Calculations with MS2, performed in GPAW, are used to locate the pressure at which PbTiO3 (cubic perovskite) has a band gap of 1.81 eV, within 0.01 eV. Within this study, a crystal can be computed at 0, 3, 6 and 12 GPa only.

Starting at 3 GPa gives a value of 1.83 eV.

Too high, then, though one run cannot tell which way to adjust. A second run at 12 GPa produces 1.77 eV.

A linear estimate from the two most recent results points to roughly 6.0 GPa. The closest setting that can be used is 6 GPa, and it yields 1.81 eV.

With this result inside the tolerance, the search is complete after three runs.